The target is a density of 4.760 g/cm³, within 0.200 g/cm³, among 14 crystals of four elements. Calculations with MACE-MPA-0 in MACE 0.3.16 were done for one candidate at a time. The table below gives the mean atomic mass of every candidate, which was known beforehand.

| candidate | structure | mean atomic mass (u) |
|---|---|---|
| Ni2PtTeO6 | R3 | 54 |
| LuSc2AlO6 | P4/mmm | 39 |
| BaSi3GeO9 | P-6c2 | 31 |
| TiTaCo9W | P4mm | 79 |
| AlGa2InP4 | R3m | 51 |
| Hf2GeSnO8 | Immm | 56 |
| Li2Co3SbO8 | R-3m | 31 |
| CoWMo2Si8 | Immm | 55 |
| CoNiRuGe6 | C2/c | 73 |
| ZnAl2SnO6 | P-6m2 | 33 |
| Ti4AlInP2 | P-6m2 | 49 |
| YSc4InN6 | Amm2 | 39 |
| GaCd2AgO4 | I-4 | 58 |
| TiTaAlC | P-3m1 | 67 |

The choice of candidates was guided by earlier results for crystals of four elements, in which a higher mean atomic mass is mostly accompanied by a higher density.

1. The calculation for Hf2GeSnO8, the first candidate, gives 7.836 g/cm³.
2. Since the result is too high, I moved to ZnAl2SnO6, whose mean atomic mass is lower at 33 u, and this gives 4.761 g/cm³.

This is within the tolerance, so this crystal is the one that was being looked for.